Calculations with LDA in VASP 6.6.1 are used to find, among 11 crystals of three elements, one with an effective electron mass of 2.0 mₑ within 0.1 mₑ. Each calculation treats a single candidate. Structural relaxation preceded the calculations and was carried out with r2SCAN+D3(BJ).

Values of the minimum direct gap are available for every candidate from prior calculations. They are given in the table.

```
candidate  structure  minimum direct gap (eV)
SnPbI6            R3                    0.743
BiSeI           Pnma                    1.425
BiSCl           Pnma                    1.803
ZrSn2S6         C2/m                    0.844
ZnSnO2          P4mm                    1.126
Ga4TeSe3          Cm                    0.529
SiSbTe3          R-3                    0.447
MgMn2O8        P-3m1                    1.650
Mo2TeS3           Cm                    1.230
In8Se5S3          Cm                    0.394
H9C14I          Pnma                    2.492
```

Within crystals of three elements, those with a larger minimum direct gap have in earlier results mostly shown a larger effective electron mass. The next candidate is chosen with this in mind.

1. For ZnSnO2, the first candidate, the calculation gives 0.5 mₑ.
2. Being below the target, the result points to a crystal with a larger minimum direct gap. For H9C14I, with 2.492 eV, the calculation gives 2.0 mₑ.

This is the crystal that was looked for, and the search stops here.